We look among 12 crystals that contain antimony for a maximum atomic spin moment of 2.61 μB, within 0.07 μB. The maximum atomic spin moment is computed for a single candidate at a time, using LDA (VWN) in FLEUR. A separate method, PBEsol, was used earlier to relax the crystal structures.

The density of states near the Fermi level of every candidate is already known from earlier calculations. Here they are.

```
candidate	DOS within 0.2 eV of the Fermi level (states/eV per atom)
CrSb2 (Pnnm)	0.59
MnPd2Sb (Heusler)	0.46
Y2Mn2AlSb (Amm2)	1.33
FeNi6Sb (P4/mmm)	0.75
MnNi2Sb (Heusler)	0.56
FeCo6Sb (P4/mmm)	1.52
CaMn2Sb2 (P-3m1)	1.15
Mn3Au2PtSb3 (P3m1)	0.37
Mn3Ni2PtSb3 (P3m1)	0.25
FeNi2Sb (Heusler)	1.26
CrSb (NiAs type)	0.64
FePd6Sb (P4/mmm)	0.73
```

A rule of thumb guides the next pick. In earlier results for crystals that contain antimony, those with a higher density of states near the Fermi level mostly have a smaller maximum atomic spin moment.

We start with MnNi2Sb. The result is 3.40 μB. To bring the value down, we need a higher density of states near the Fermi level. CaMn2Sb2 has 1.15 states/eV per atom and gives 2.78 μB. A linear estimate puts the ideal density of states near the Fermi level at about 1.31 states/eV per atom. Among those left, Y2Mn2AlSb is nearest with 1.33 states/eV per atom. It gives 2.62 μB. This is the crystal the search was looking for.